Suppose we need the electron affinity of Si2GeSn (R3m) to be 3.118 eV, to within 0.030 eV. At which thickness of a hydrogen-capped film with (11-20) faces does that happen? Calculations with HSE06 in the unnamed code can tell us. For the geometry, the structures were taken as relaxed earlier with r2SCAN. You cannot pick any value you like here. Runs are possible at 4.1, 6.2, 8.3 and 10.3 Å, and at no other settings.

Starting at 6.2 Å, the result is 2.982 eV.

This value is below the target, and one point alone does not show the direction to move. A second run at 10.3 Å gives 3.194 eV.

The target lies between the results at 6.2 Å and 10.3 Å, so the next run is at 8.3 Å, between the two. It gives 3.117 eV.

Here the result matches the target of 3.118 eV within the tolerance, and the search ends.